The strain along the line at right angles to a shortest lattice vector under uniaxial stress at which GeBiSbS4 (single layer) reaches a chosen mean nearest-neighbour distance

For GeBiSbS4 (single layer), the aim was to find the strain along the line at right angles to a shortest lattice vector under uniaxial stress at which the mean nearest-neighbour distance reaches 2.6766 Å, to within 0.0005 Å. The calculations were made with rev-vdW-DF2 in VASP 6.6.1. Runs are possible only at the following settings: 0, +1, +2 and +4 %.

At 0 %, the first calculation gave 2.6779 Å. With the extreme setting of the first run giving too high a result, every remaining candidate lay on a single side of it. Of these, +1 % was tried next, and the calculation returned 2.6765 Å. As this is within the tolerance, no further runs were needed. The search took two runs in total. If one interpolates between the runs, a value of exactly 2.6766 Å corresponds to about +0.93 %.